In this exercise, we look for the isotropic strain at which SrTiO3 (cubic perovskite) has a pressure of 15 GPa, to within 1 GPa. The calculations use PBE in the unnamed code. Keep in mind that runs exist for -3, -2.4, -1.8, -1.2 and -0.6 % only.

The calculation at -0.6 % comes out at 3 GPa. The current value is too low. We know that compressing the lattice raises the pressure. That points to -1.8 % as the next setting, and it gives 10 GPa. A straight line through the last two runs reaches the target at about -2.66 %. The nearest available setting is -2.4 %, which gives 15 GPa. We are within the tolerance now, so the search stops here after three runs.